### Films that contain manganese screened by surface energy

The aim was to find which of 10 films that contain manganese had a surface energy of 1.266 J/m², within 0.030 J/m². The surface energy was calculated with CHGNet 0.3.0 in the chgnet package, one candidate at a time.

The following table gives the mean nearest-neighbour distance of the candidates, as found in earlier calculations.

| candidate | crystal structure | film | mean nearest-neighbour distance (Å) |
|---|---|---|---|
| MnRh2Ge(110) | Heusler | 4.3 Å | 2.515 |
| Mn3Ir(0001) | P6_3/mmc | 4.0 Å | 2.332 |
| MnCoSi(100) | Pnma | 11.4 Å | 2.303 |
| MnGa(110) | P4/mmm | 3.8 Å | 2.636 |
| MnF2(001) | rutile | 6.6 Å | 2.027 |
| Mn2SiGe(100) | P2_1 | 4.6 Å | 2.378 |
| MnP(100) | Pnma | 10.3 Å | 2.273 |
| NbMnP(010) | Pnma | 7.2 Å | 2.340 |
| MnPdTe2(10-10) | P-3m1 | 10.7 Å | 2.777 |
| LaMnSi(100) | P4/nmm | 8.0 Å | 2.537 |

Since earlier results for films that contain manganese had mostly paired a larger mean nearest-neighbour distance with a lower surface energy, this relation was used to pick the next candidate.

Calculation began with MnGa(110), whose surface energy came out at 0.803 J/m². A result that low called for a smaller mean nearest-neighbour distance. The next candidate, Mn2SiGe(100), with a mean nearest-neighbour distance of 2.378 Å, gave 0.894 J/m². The result fell short of the target, and MnP(100), whose mean nearest-neighbour distance was 2.273 Å, was chosen for its smaller mean nearest-neighbour distance. It gave 1.236 J/m². This crystal met the tolerance, and the search stopped after three runs.